Among 11 crystals that contain germanium, one with a density of 8.7 g/cm³, within 0.3 g/cm³, was sought. Each candidate was calculated in turn with PBEsol in the unnamed plane-wave code.

The candidates, with their mean atomic mass as already known:

```
candidate,mean atomic mass (u)
WSiGe (Fdd2),94.85
HfCo6Ge6 (P6/mmm),74.45
SiGe2C (P3m1),46.34
Ta2GeSn (P-6m2),138.31
TiCo6Ge6 (P6/mmm),64.40
SiGe18Pb (Pm),77.13
Hf3Ge5Sn2 (R3m),113.60
GeSn4Te5 (R-3m),118.55
Pt2SiGe (Pm),122.72
Mg4SiGeO8 (I-4),23.28
HfGeO3 (cubic perovskite),59.82
```

The candidates were ordered using earlier results for crystals that contain germanium: in those, a higher mean atomic mass mostly meant a higher density. The calculation for Hf3Ge5Sn2, taken first, gave 6.7 g/cm³. Since the value fell short of the target, Ta2GeSn, with its higher mean atomic mass of 138.31 u, was taken next, giving 8.7 g/cm³. That result was within the tolerance, and the search among the crystals ended with this one.